# Screening crystals of space group Pm that contain silicon by longitudinal speed of sound

We looked for a crystal among 10 crystals of space group Pm that contain silicon whose longitudinal speed of sound is 5.795 km/s, within 0.050 km/s, calculating one candidate at a time using MACE-MPA-0 in MACE 0.3.16. For reference, here is the volume per atom of every candidate, taken from previous calculations.

```json
[
  {"candidate": "Co6Ni2SiGe3", "volume per atom (Å³)": 11.4},
  {"candidate": "PdPt3Si4", "volume per atom (Å³)": 15.1},
  {"candidate": "HfSi4GeN8", "volume per atom (Å³)": 11.9},
  {"candidate": "PtIrSiGe", "volume per atom (Å³)": 15.6},
  {"candidate": "PdIr3SiGe3", "volume per atom (Å³)": 15.7},
  {"candidate": "CoNi3Si2Ge2", "volume per atom (Å³)": 12.7},
  {"candidate": "CoPt3Si2Ge2", "volume per atom (Å³)": 15.1},
  {"candidate": "Ni3IrSiGe3", "volume per atom (Å³)": 13.9},
  {"candidate": "HfCo3Si4", "volume per atom (Å³)": 12.4},
  {"candidate": "NiPtSiGe", "volume per atom (Å³)": 14.5}
]
```

Earlier data on crystals of space group Pm that contain silicon point the way here. Those with a larger volume per atom mostly show a lower longitudinal speed of sound. First in line is HfSi4GeN8. Its longitudinal speed of sound is 7.666 km/s. Since the value is too high, the next candidate should have a larger volume per atom. That is PdPt3Si4, at 15.1 Å³, and it yields 4.908 km/s. The last two results, joined by a straight line, suggest a volume per atom of about 14.1 Å³. The nearest candidate still available is Ni3IrSiGe3 at 13.9 Å³. It gives 4.924 km/s. That is too low, so a crystal with a smaller volume per atom comes next: HfCo3Si4, with a volume per atom of 12.4 Å³. It gives 5.714 km/s. Result: none. Judging by the results so far and the search rule, the volume per atom of the wanted crystal should be between 11.9 Å³ and 12.4 Å³. No candidate left to try has a volume per atom in that range. The best result, 5.714 km/s, belongs to HfCo3Si4.